This section searches for the pressure that brings the band gap of Cs2Se (P6_3/mmc) to 2.056 eV, to within 0.030 eV, using PBE calculations in VASP 6.6.1. The choice is limited to 0, 0.5, 1 and 2 GPa, since these are the only settings at which runs can be made.

Starting at 0 GPa, the calculation gives 1.814 eV. The search began at the edge of the available settings, where the result came out too low. This leaves one direction open, and the run with 1 GPa gives 2.003 eV.

That step was in the right direction but too small, and the next run is at 2 GPa. It yields 2.134 eV. Between 1 GPa and 2 GPa, two neighbouring settings, the result passes the target of 2.056 eV, yet neither run lands within the tolerance. The best available setting is 1 GPa, which gives 2.003 eV. Joining the two results with a straight line suggests about 1.40 GPa.